The aim is to find the strain along [1-100] under uniaxial stress at which Zn5Se2S3 (R3m) attains a uniaxial stress of −1.56 GPa, to within 0.20 GPa. Calculations with Stillinger-Weber in LAMMPS 22 Jul 2025 provide the answer. We restrict the runs to -2, -1, +1 and +2 %, and no intermediate settings are computed.

At −1 %, the first calculation yields −0.83 GPa. The current result is too high, and more stretching needs more tensile stress. The next run therefore uses −2 % and yields −1.67 GPa. With this result inside the tolerance, the search concludes. Interpolating between the runs, we expect exactly −1.56 GPa at about −1.87 %.